Goal: a band gap of 1.93 eV, to within 0.07 eV. The candidates are 9 crystals of space group P3m1. LDA calculations in FLEUR MaX-R8.1 are run for one at a time. Each crystal structure was first relaxed with PBEsol, then used in these calculations.

We already have the mean atomic mass for all candidates:

```
candidate  mean atomic mass (u)
Si2SnC3                      35
NaAgCl2                      50
Al2CuIr                      77
SiC                          20
ZrHfWN3                      83
Al2InSb3                     89
HgCdTe2                     142
TiNb2MoN4                    48
Ga3AsP2                      58
```

A rule from earlier results applies to crystals of space group P3m1. Those with a higher mean atomic mass mostly have a smaller band gap. So the mean atomic mass guides the choice. The first candidate is Al2CuIr. Its band gap comes out at 0.00 eV. Below target, so the search turns to a lower mean atomic mass. SiC has 20 u and gives 1.95 eV. Close enough. This is the crystal with a result near 1.93 eV, and no more candidates are needed.